We search 12 lithium vacancies for a defect formation energy of 1.18 eV, allowing 0.07 eV. One candidate at a time is calculated with PET-OMAD-S in UPET 0.3.1. Before the search, the outward shift of the neighbours of each candidate is known from previous calculations, as listed below.

```
candidate	crystal structure	defect	mean outward shift of neighbours (Å)
Li3GaIn	R3m	Li vacancy (next to 3 Ga, 4 In and 7 Li), cell of 34 atoms	-0.127
Li	bcc	Li vacancy, cell of 53 atoms	-0.225
LiPdPt6	P4/mmm	Li vacancy, cell of 31 atoms	-0.024
LiZn	CsCl type	Li vacancy, cell of 31 atoms	-0.182
Li2In2Ag	R3m	Li vacancy (8-fold site), cell of 34 atoms	-0.262
Li2MgSi	P-43m	Li vacancy (site 2 of 3), cell of 31 atoms	-0.377
LiGa2Ir	I4/mmm	Li vacancy, +1.5% biaxial strain in the (001) plane, cell of 31 atoms	-0.045
LiB2C4	Cmmm	Li vacancy, cell of 27 atoms	0.002
LiPt	WC type	Li vacancy, cell of 35 atoms	-0.047
LiAu2	CdI2 type	Li vacancy, +1.2% biaxial strain in the (0001) plane, cell of 26 atoms	-0.043
NaLiSc2Te4	P4/mmm	Li vacancy, cell of 31 atoms	-0.018
Li2GaRh	F-43m	Li vacancy (next to 4 Ga and 4 Li), cell of 31 atoms	-0.134
```

Earlier results for lithium vacancies show that those with a larger outward shift of the neighbours mostly have a higher defect formation energy. This guides the choice of the next candidate.

The calculation for the Li vacancy in LiPdPt6, the first candidate, gives 2.41 eV.

Above the target: the next choice is the Li vacancy in LiZn, with a smaller outward shift of the neighbours of -0.182 Å, giving 0.78 eV.

The linear estimate from the last two results places the target near an outward shift of the neighbours of -0.143 Å. The closest candidate left is the Li vacancy in Li2GaRh (-0.134 Å), which yields 1.06 eV.

A straight line through the last two points reaches the target at an outward shift of the neighbours near -0.113 Å. Closest among the rest is the Li vacancy in Li3GaIn, with -0.127 Å, giving 0.84 eV.

For the Li vacancy in Li3GaIn, the result lies further from the target than before. This shows that the outward shift of the neighbours does not determine everything. Since the value was below the target, the search moved to a larger outward shift of the neighbours with the Li vacancy in LiPt, at -0.047 Å, which gave 0.14 eV.

The rule of thumb fails for the Li vacancy in LiPt, whose result moved away from the target. The outward shift of the neighbours is therefore not the only thing that counts. Since the result lies below the target, a crystal with a larger outward shift of the neighbours is taken next: the Li vacancy in LiAu2, at -0.043 Å, which gives 1.21 eV.

This is the crystal sought. It was found after six runs.